For NiRu2 (C2/m), the biaxial strain in the (001) plane is sought that gives a volume per atom of 12.74 Å³, with a tolerance of 0.01 Å³. All runs use MACE-MPA-0 in MACE. Only the settings -1.5, -1, -0.5 and 0 % are available for the calculations.

First setting: 0 %. Result: 12.96 Å³. At this stage the result is too high, and stretching a crystal usually gives it more volume. Setting -1 % is therefore run next. It gives 12.82 Å³.

Drawing a straight line through the two latest results puts the target near -1.57 %, so the next run is at -1.5 %. It gives 12.75 Å³. With this result inside the tolerance, the search is concluded.